We sought the thickness of a film with (110) faces at which the minimum direct gap of Sr2SeS (P4/mmm) reached 2.473 eV to within 0.010 eV, using PBE calculations in Quantum ESPRESSO. The available runs covered 6.2, 9.3, 12.4 and 15.5 Å and no other settings.

A first run at 6.2 Å gave 2.669 eV. Because the first run, at an extreme setting, already gave a value that was too high, the search could only move in one direction. 12.4 Å came next and gave 2.438 eV. With the target between the values at 6.2 Å and 12.4 Å, the next choice was 9.3 Å. This gave 2.477 eV. The value was within the tolerance, which ended the search.